## Finding the pressure at which Zr2HfO6 (P-3m1) attains a chosen density

I sought the pressure at which the density of Zr2HfO6 (P-3m1) reaches 7.863 g/cm³ within 0.010 g/cm³, using PBEsol calculations in SIESTA. Calculations can be carried out only at the following settings: 0, 2, 4 and 8 GPa.

The first run, at 0 GPa, gave 7.799 g/cm³.

Given that pressure raises the density, and that the value so far was too low, the appropriate next setting was 2 GPa. At this setting I found 7.859 g/cm³. This is close enough to 7.863 g/cm³ to fall within the tolerance, so no further runs were needed.